Matching a target formation energy within crystals of 5 elements

The study searches 12 crystals of 5 elements for one with a formation energy of -0.64 eV/atom, within 0.09 eV/atom. We compute the formation energy for one candidate after another, using r2SCAN in the unnamed plane-wave code.

The table below lists the volume per atom of every candidate from earlier calculations.

```
candidate	structure	volume per atom (Å³)
BaNb2Al2Pb3O12	I4mm	12.4
BaSr3H6Se12N2	P-6	22.7
Al3Ga2InSb4P2	C2	26.9
TiSiGeSnO8	Imm2	9.9
Zn3CdTe2SeS	Cm	26.2
CdAgAuSiS4	I-4	22.1
Ga4BiSbAsP	Cm	25.8
YSc8AlGa2N12	C2/m	11.1
Ba2Sr3Ta2Nb2O15	P3m1	13.8
La2HSeSF	P3m1	19.8
AlGa6In5Sb9As3	Cm	29.8
AlGa3SbAsP2	Pm	22.9
```

The search draws on earlier results for crystals of 5 elements, in which the formation energy is mostly higher where the volume per atom is larger.

1. The first candidate is Al3Ga2InSb4P2, and its formation energy comes out as -0.32 eV/atom.
2. The result exceeds the target. We therefore pick Ga4BiSbAsP, whose volume per atom is smaller at 25.8 Å³, and obtain -0.22 eV/atom.
3. Ga4BiSbAsP breaks the rule of thumb, since its result moves away from the target. Other factors besides the volume per atom matter, so the search continues. Since the value lies above the target, we choose a smaller volume per atom and calculate AlGa3SbAsP2 (22.9 Å³), which gives -0.41 eV/atom.
4. From a linear estimate, the target lies at a volume per atom of about 19.4 Å³. Among the candidates left, La2HSeSF is closest with 19.8 Å³, giving -2.60 eV/atom.
5. A linear estimate from the last two results suggests a volume per atom of about 22.6 Å³. Among those left, BaSr3H6Se12N2 is closest with 22.7 Å³. Its result is -0.57 eV/atom.

With this result the search finds its crystal and stops after five runs.